## Screening crystals of space group P-3m1 by maximum zone-centre phonon frequency without LO shift

We search 10 crystals of space group P-3m1 for a maximum zone-centre phonon frequency without LO shift of 231 cm⁻¹. The tolerance is 20 cm⁻¹. Candidates are calculated one at a time with PET-MAD-S 1.6 in UPET 0.3.1. For each candidate, the mean atomic mass is already known:

<table>
<tr><th>candidate</th><th>mean atomic mass (u)</th></tr>
<tr><td>Ti3WN4</td><td>47.93</td></tr>
<tr><td>CaZn2P2</td><td>46.56</td></tr>
<tr><td>Sc2VN3</td><td>30.48</td></tr>
<tr><td>Cs2NaBr3</td><td>88.09</td></tr>
<tr><td>Rb4TiPtF12</td><td>45.16</td></tr>
<tr><td>Lu2ScCd9</td><td>117.22</td></tr>
<tr><td>In2CuAu</td><td>122.54</td></tr>
<tr><td>V2In4O7</td><td>51.78</td></tr>
<tr><td>BaSrMg4Bi4</td><td>115.81</td></tr>
<tr><td>Ta5MoC6</td><td>89.40</td></tr>
</table>

For crystals of space group P-3m1, mean atomic mass and maximum zone-centre phonon frequency without LO shift tend to move in opposite directions. A higher mean atomic mass mostly means a lower maximum zone-centre phonon frequency without LO shift. This trend steers the search.

The search begins with Sc2VN3, which gives 663 cm⁻¹.

Above the target, so we move to a higher mean atomic mass. Ta5MoC6 (89.40 u) yields 630 cm⁻¹.

The last result is too high. So the next candidate has a higher mean atomic mass: Lu2ScCd9, at 117.22 u. It gives 175 cm⁻¹.

Drawing a straight line through the last two results gives about 113.80 u for the mean atomic mass. Of those left, BaSrMg4Bi4 (115.81 u) is nearest: 243 cm⁻¹.

This is the crystal we were looking for. Its result matches the target, 231 cm⁻¹.